### Selecting among crystals that contain ruthenium by net spin moment per atom

Calculations with PBE in GPAW 26.7.0 are used to find, among 12 crystals that contain ruthenium, one whose net spin moment per atom is 0.35 μB within 0.03 μB. Candidates are taken one at a time. All crystal structures were relaxed beforehand with PBEsol. Previous calculations give the density of states near the Fermi level for each of the candidates. These values are set out in the table that follows.

| candidate | structure | DOS within 0.2 eV of the Fermi level (states/eV per atom) |
|---|---|---|
| La2AlRuO6 | I4/m | 0.4 |
| MnRu3 | R-3m | 1.8 |
| SrRuO3 | I4/mcm | 0.5 |
| HfRuPb2O6 | I4/m | 0.3 |
| La2AlRuO6 | P4/mmm | 0.4 |
| Co2Ru2Si3Ge | Pm | 0.6 |
| HfRuN2 | P4/mmm | 0.7 |
| CrAlRu2 | Heusler | 0.8 |
| AlRuSb2O6 | C2/m | 0.3 |
| Ba2TaRuO6 | Fm-3m | 0.3 |
| Co2IrRu | P4/mmm | 1.2 |
| MnRu2Si | Heusler | 0.6 |

Among crystals that contain ruthenium, a higher density of states near the Fermi level has mostly gone with a larger net spin moment per atom in earlier results, and the choice of candidates is guided by this.

The first calculation, for HfRuPb2O6, yields 0.20 μB. The result is below the target, which points to a crystal with a higher density of states near the Fermi level. SrRuO3, whose density of states near the Fermi level is 0.5 states/eV per atom, gives 0.35 μB. This is the crystal sought, as its value is close enough to 0.35 μB.